This section determines the strain along [010] under uniaxial stress required for TiO2 (Pnma) to reach a volume per atom of 11.300 Å³ within 0.020 Å³. All runs were performed in the unnamed plane-wave code at the HSE06 level. Only the settings -1.5, 0, +1.5 and +3 % can be used for the runs.

At 0 %, the first calculation yielded 11.356 Å³.
As the result is too high and stretching a crystal usually gives it more volume, the search was moved accordingly. With -1.5 %, 11.262 Å³ was obtained.
It was found that 11.300 Å³ falls between the results for -1.5 % and 0 %, which are neighbouring settings, while neither result is within the tolerance. The search was therefore ended without a match. -1.5 % is the closest, at 11.262 Å³. A linear estimate places the target at about -0.9 %.